Bismuth-doped crystals: a search on maximum gap near the Fermi level

This page tracks a search among 14 bismuth-doped crystals. The goal is a maximum gap near the Fermi level of 0.873 eV, give or take 0.080 eV. Candidates are calculated one by one with r2SCAN+D3(BJ) in the unnamed code. The distance to the site's neighbours of every candidate is already known from earlier calculations. Here they are.

| candidate | crystal structure | defect | mean distance to neighbours (Å) |
|---|---|---|---|
| Ga3Se2S | P3m1 | Bi-doped, cell of 36 atoms | 2.6454 |
| BaAu2SnS4 | C222_1 | Bi-doped, cell of 32 atoms | 2.6604 |
| GaInTeSe | R3m | Bi-doped, cell of 28 atoms | 2.6882 |
| MgSe | rock salt | Bi-doped, cell of 54 atoms | 2.8607 |
| Zr3TiO8 | P-43m | Bi-doped, cell of 48 atoms | 2.0935 |
| Ca2Nb2O7 | Fd-3m | Bi-doped, cell of 44 atoms | 2.2691 |
| Ga2In2TeSe3 | R3m | Bi-doped, cell of 32 atoms | 2.6733 |
| As2S3 | P2_1/c | Bi-doped, cell of 40 atoms | 2.5828 |
| Te6Br2O11 | Cmcm | Bi-doped, cell of 38 atoms | 2.1936 |
| Ga4Te3Se | P-3m1 | Bi-doped, cell of 48 atoms | 2.6720 |
| SiS2 | P2_1/c | Bi-doped, cell of 36 atoms | 2.5851 |
| GeSe2 | I-42d | Bi-doped, cell of 48 atoms | 2.7192 |
| ZrGeTe4 | Cmc2_1 | Bi-doped, cell of 36 atoms | 3.0198 |
| MoSeS | P6_3mc | Bi-doped, cell of 24 atoms | 2.6779 |

Earlier results for bismuth-doped crystals show a trend. Those with a larger distance to the site's neighbours mostly have a smaller maximum gap near the Fermi level. We use this to guide the choice.

The search begins with Bi-doped Te6Br2O11, which gives 3.322 eV. The result is above the target. The next candidate should have a larger distance to the site's neighbours. We take Bi-doped MgSe, whose distance to the site's neighbours is 2.8607 Å, and get 1.349 eV. Too high. We move to a larger distance to the site's neighbours and try Bi-doped ZrGeTe4 (3.0198 Å). The result is 0.277 eV. After three runs, the search ends without a match. The results point to a distance to the site's neighbours between 2.8607 Å and 3.0198 Å for the wanted crystal. No candidate left to try has a distance to the site's neighbours in that window. The nearest value came from Bi-doped MgSe, with 1.349 eV.